For InP (zinc blende), the biaxial strain in the (001) plane giving a mean nearest-neighbour distance of 2.5461 Å, to within 0.0020 Å, was sought through a series of calculations with PBEsol in GPAW 26.7.0. At no setting other than -1, 0, +1 and +2 % was a run possible.

The run at 0 % came first and gave 2.5416 Å.

It was known that stretching a crystal usually moves its atoms apart. As the value was too low, +2 % was chosen next, and it gave 2.5567 Å.

From the last two runs, a linear estimate placed the target at roughly +0.6 %. The nearest setting available was +1 %, which gave 2.5491 Å.

The search ended without a matching setting. Between 0 % and +1 %, which were adjacent, the results bracketed 2.5461 Å without either lying within the tolerance. The nearest value, 2.5491 Å, belonged to +1 %. A straight line through both results crossed 2.5461 Å near +0.6 %.